### Which crystal to pick among crystals of the CsCl type for a target lattice parameter a

Using SevenNet-0 in SevenNet, the lattice parameter a was calculated for one candidate at a time, to find which of 8 crystals of the CsCl type reaches 3.3063 Å, within 0.0100 Å. For each candidate the mean atomic mass is already known. It is listed here.

```
candidate  mean atomic mass (u)
TiPt                     121.47
TaPd                     143.69
TiNi                      53.28
SrCd                     100.02
MgO                       20.15
HfPd                     142.46
AlRu                      64.03
TiPd                      77.14
```

Earlier data on crystals of the CsCl type point the way here. Those with a higher mean atomic mass mostly show a larger lattice parameter a.

The first candidate is AlRu, whose lattice parameter a comes out at 3.0072 Å.

Too low, so we looked for a higher mean atomic mass. The choice is SrCd, whose mean atomic mass is 100.02 u, and the result is 4.0827 Å.

A linear estimate from the last two results points to a mean atomic mass near 74.04 u. The closest remaining candidate is TiPd, at 77.14 u, which yields 3.1810 Å.

The search aimed at 3.3063 Å and ends here without a hit. The results so far, together with the rule used to choose candidates, put the mean atomic mass of the wanted crystal between 77.14 u and 100.02 u. No untried candidate lies in that window. Of the crystals computed, TiPd came closest, with 3.1810 Å.